## Finding the pressure at which ZnSiN2 (P-6m2) reaches a set lattice parameter c

For ZnSiN2 (P-6m2) I look for the pressure that brings the lattice parameter c to 5.1660 Å, give or take 0.0200 Å, using rev-vdW-DF2 in VASP 6.6.1. The settings available to me are 0, 1.5, 3 and 6 GPa, and no others.

At 0 GPa the first run gives 5.5170 Å. The last result is too high, and pressure usually shortens the lattice parameters. I therefore chose 3 GPa as the next setting. Result: 5.3105 Å. The linear estimate from the last two runs is about 5.1 GPa. Nearest setting available: 6 GPa. Result: 5.1653 Å. That is inside the tolerance, and I need no further runs.